Looking through crystals that contain gallium for the c-axis Drude plasma energy we are after

Among 11 crystals that contain gallium, which one has a c-axis Drude plasma energy close to 3.0 eV? We accept anything within 0.2 eV. Each run is a PBEsol calculation in GPAW.

From earlier calculations, we already know the Fermi velocity of each candidate. Here they are.

| candidate | mean Fermi velocity (×10⁵ m/s) |
|---|---|
| CaGa2 (R-3m) | 6.93 |
| NbGa3 (I4/mmm) | 3.55 |
| AlGaIr2 (P4/mmm) | 3.50 |
| GaAg3 (P-3m1) | 10.45 |
| LaAlGa (P-6m2) | 4.10 |
| V2GaC (R3m) | 3.23 |
| AlGaNi2 (P4/mmm) | 6.96 |
| NbGa2 (P6/mmm) | 4.55 |
| Ta2GaC (R3m) | 5.42 |
| AlGaRu2 (P4/mmm) | 4.58 |
| GaInTe2 (R-3m) | 9.42 |

For crystals that contain gallium, a higher Fermi velocity mostly goes with a higher c-axis Drude plasma energy. That is what earlier results show. So it guides which candidate we pick. The first candidate is NbGa3. Its c-axis Drude plasma energy comes out at 2.4 eV. The value is below the target. Next comes a crystal with a higher Fermi velocity: LaAlGa, at 4.10 ×10⁵ m/s. Its result is 3.0 eV. This meets 3.0 eV within the tolerance. So the search has found its crystal.